Among 10 crystals of two elements, we look for one whose band gap comes to 6.79 eV, with a tolerance of 0.20 eV. We compute the band gap candidate by candidate, using HSE06@PBE in GPAW. For the geometry, we rely on a prior relaxation with PBE.

The following table gives the mean atomic mass for each candidate, which is known before the search.

```
candidate  structure  mean atomic mass (u)
MgO            Pm-3n                    20
SiGe            R-3m                    50
MgO         wurtzite                    20
GaF3            R-3c                    32
CdP2          Pna2_1                    58
YF3             Pnma                    36
IrH3            R-3c                    49
SnF2        P4_12_12                    52
CdSe        wurtzite                    96
ZrC           P6_3mc                    52
```

Among crystals of two elements, a higher mean atomic mass mostly goes with a smaller band gap, according to earlier results. This guides which candidate I pick next.

We begin the search with SnF2. Its band gap comes out as 4.15 eV.

The value falls short of the target. We therefore try GaF3, which has a lower mean atomic mass of 32 u, and obtain 6.86 eV.

The search stops here, after two runs, because this crystal meets the target closely enough.